Calculations with MACE at the MACE-MPA-0 level were carried out candidate by candidate to find which of 14 crystals of four elements has a Young's modulus of 140 GPa within 8 GPa. Earlier calculations provide the volume per atom for every candidate, as summarized below.

| candidate | volume per atom (Å³) |
|---|---|
| CsRb5Br2O2 (I4/mmm) | 35.2 |
| MgZn2Cd2O5 (C2/m) | 11.5 |
| AlGa2SbAs2 (Pm) | 25.5 |
| MgZn2HgTe4 (P-4m2) | 32.7 |
| ZnGeSnO4 (Pmma) | 13.5 |
| Ta4Co2WMo (P4/nmm) | 15.6 |
| AlGa3Sb2N2 (Cm) | 19.1 |
| Al4GaAs4P (R3m) | 22.9 |
| NiPd5SiGe2 (Pm) | 14.9 |
| MgZnCu2O4 (Pm) | 12.0 |
| TaNb3CO3 (R3m) | 11.2 |
| Mg2Cd2SeS3 (Amm2) | 25.6 |
| Ca2SnPBr3 (P4/mmm) | 30.2 |
| ZrTiCr2N4 (P2/m) | 9.7 |

In earlier results for crystals of four elements, crystals with a larger volume per atom mostly had a lower Young's modulus, which guides the selection here. For the first candidate, NiPd5SiGe2, the calculation gives 96 GPa. As the result is too low, ZrTiCr2N4 was taken next because of its smaller volume per atom, 9.7 Å³, and it gives 247 GPa. On a linear estimate, the target should be met at a volume per atom near 13.4 Å³. ZnGeSnO4, with a volume per atom of 13.5 Å³, is the nearest of the remaining crystals and gives 119 GPa. On a linear estimate from the two most recent results, the target corresponds to a volume per atom near 12.9 Å³. The closest remaining candidate is MgZnCu2O4, at 12.0 Å³. Its result is 74 GPa. For MgZnCu2O4, the result moved away from the target rather than toward it, indicating that more than the volume per atom is at play. Since the result falls short of the target, we moved to a smaller volume per atom and calculated TaNb3CO3 (11.2 Å³), obtaining 203 GPa. Being too high, this led us to a candidate with a larger volume per atom, namely MgZn2Cd2O5 (11.5 Å³), for which the calculation gives 144 GPa. As this value agrees with 140 GPa within the tolerance, this is the crystal sought, and the search ends here.